**Matching a required density within a set of crystals that contain aluminium**

I ask which of 13 crystals that contain aluminium has a density of 4.3 g/cm³, within 0.1 g/cm³, and calculate the density one candidate at a time with PBEsol in GPAW 26.7.0. Each candidate's mean atomic mass is known in advance, as listed in the following table.

| candidate | mean atomic mass (u) |
|---|---|
| Al2Pt (CdI2 type) | 83.0 |
| AlCo3 (P-6m2) | 50.9 |
| Al5BN6 (R3) | 19.1 |
| AlCuIN (R3m) | 57.9 |
| AlGaAg (R-3m) | 68.2 |
| AlInTl2Se4 (I-42m) | 108.3 |
| AlAgTeSe (I2_12_12_1) | 85.4 |
| AlGa2Ag3S6 (P31c) | 56.9 |
| Ti2AlCu (P4/mmm) | 46.6 |
| YAlO3 (P6_3/mmc) | 32.8 |
| ScAlN2 (R-3m) | 25.0 |
| Al3BAs4 (Amm2) | 48.9 |
| TiAl3Cu (P3m1) | 38.5 |

Earlier results for crystals that contain aluminium show that those with a higher mean atomic mass mostly have a higher density. I use this trend to guide the choice of the next candidate.

I start with AlCo3, whose density comes out as 7.6 g/cm³.

Since the value is too high, the next candidate should have a lower mean atomic mass. I take Al5BN6 (19.1 u), which yields 3.3 g/cm³.

A straight line through the last two results puts the target at a mean atomic mass of about 26.5 u. Of the remaining candidates, ScAlN2 (25.0 u) comes closest and gives 4.3 g/cm³.

This crystal is the one sought, as its value is close enough to 4.3 g/cm³ to meet the tolerance.